## Screening crystals that contain vanadium for a set value of density

Which of 14 crystals that contain vanadium has a density of 6.273 g/cm³, within 0.200 g/cm³? The density is calculated with r2SCAN in the unnamed plane-wave code, one candidate at a time.

The mean atomic mass of each candidate is already known and is listed below.

| candidate | mean atomic mass (u) |
|---|---|
| VSi (Amm2) | 39.51 |
| VFeP (half-Heusler) | 45.92 |
| V5Mo3 (P4/mmm) | 67.82 |
| Hf2V2CN3 (C2/m) | 64.11 |
| V2O5 (I4/mmm) | 25.98 |
| V2Zn5In (C222) | 67.95 |
| VPdPt (Fddd) | 117.48 |
| TiVZn6 (P4/mmm) | 61.39 |
| VSi (Pnma) | 39.51 |
| VMoGe3As (Cm) | 73.28 |
| TaVN2 (Cm) | 64.98 |
| CaVO3 (Pnma) | 27.80 |
| Nb2V2Si4As3P (I4mm) | 54.65 |
| ZrTiV2Co4Si4 (Pm) | 49.09 |

The choice is guided by earlier results for crystals that contain vanadium. In these, a higher mean atomic mass mostly accompanies a higher density. CaVO3 is calculated first and gives a density of 4.369 g/cm³. This is too low, so a crystal with a higher mean atomic mass is next: VFeP, with 45.92 u. It gives 6.135 g/cm³. This crystal is the one sought, and the search ends.